# Finding a wanted minimum direct gap among crystals of three elements

The question is which of 13 crystals of three elements has a minimum direct gap of 0.4 eV, within 0.1 eV. I calculated the minimum direct gap for one candidate at a time, with HSEsol in VASP. Before these calculations, the structures were relaxed with r2SCAN. For all candidates, the mean atomic mass is known beforehand:

```
candidate,structure,mean atomic mass (u)
YAl3N4,Pm-3m,28
Na2NiO2,Immm,27
Cd2SeS,P4/mmm,84
Sc5InN6,P4/mmm,35
Na2Hf3Cl8,R3m,67
Ga4Sb3As,Cm,90
Mg6Sb3As,R-3m,59
GeC3O8,C2,20
Ga6AsP5,Cm,54
HfGeO4,P2_1/c,53
HfWO5,Pm,63
ZnCd5Te6,P31m,116
Cd2Pb3Se5,C2/m,124
```

Among crystals of three elements, a higher mean atomic mass mostly goes with a smaller minimum direct gap. That is what earlier results show. It guided my choice here.

Ga6AsP5 came first. Its minimum direct gap is 2.2 eV. The result is above the target. I moved to a crystal with a higher mean atomic mass, Ga4Sb3As with 90 u. It comes out at 0.4 eV. This is the one. The search among the crystals stops here.